Using PBE in VASP, I vary the biaxial strain in the (0001) plane until the band gap of GaAlAs2 (P3m1) is 0.67 eV to within 0.01 eV. Before these runs, the structures were relaxed with PBEsol. I can only run the calculations at -1.5, -0.75, 0, +0.75 and +1.5 %.

First setting tried: -0.75 %. Result: 0.90 eV. The value is above the target. To find out which way to move, I ran +0.75 %, which gives 0.76 eV. Drawing a straight line through the last two points puts the target near +1.71 %. At +1.5 %, the nearest available, the result is 0.67 eV. This is within tolerance, so the search ends after three runs.